**Finding the number of layers that gives ZnH2O2 (P-3m1) a chosen ionisation energy**

The task is to find the number of layers at which ZnH2O2 (P-3m1) has an ionisation energy of 4.016 eV, within 0.007 eV, using PBEsol+D3(BJ)+U in VASP. The crystal structures come from an earlier relaxation with r2SCAN+D3(BJ). The choice is limited to 1, 2, 3 and 4 layers, since runs are possible only there.

The first result, at 1 layer, is 4.141 eV. At the first setting, which lies at one end of those available, the value is too high. It follows that the next candidate is 2 layers. This run gives 4.049 eV. Right direction, not far enough: the next run, at 3 layers, gives 4.012 eV. That lies close enough to the target of 4.016 eV, and the search stops here.